Target: band gap of 1.72 eV, tolerance 0.06 eV. Candidates: 11 crystals that contain indium. Method: LDA. Program: CP2K 2026.2. Calculations are made one candidate at a time. The geometries are those obtained from an earlier relaxation with PBEsol.

Each candidate is listed with its mean atomic mass, which does not need to be calculated.

```
candidate    structure  mean atomic mass (u)
AlIn2N3             Cm                  49.8
ScGa2InN4         P2/m                  44.4
Cs2InAgF6        Fm-3m                  60.2
In2S3             R-3c                  65.2
Ga2In2SbAs3        R3m                  89.5
InAsO4          P3_121                  42.3
YScInN3           I4mm                  48.5
ScAlIn2As4        P3m1                  75.2
NaInSe2           R-3m                  73.9
Al3In2BN6           Cm                  33.8
Ga3InAsP3           Cm                  61.5
```

Among crystals that contain indium, a higher mean atomic mass has mostly gone with a smaller band gap in earlier results. The next candidate is chosen on this basis.

Run 1, YScInN3: 0.51 eV.

The value is too low. Al3In2BN6, with its lower mean atomic mass of 33.8 u, is calculated next and yields 1.66 eV.

This crystal meets the criterion, which concludes the search.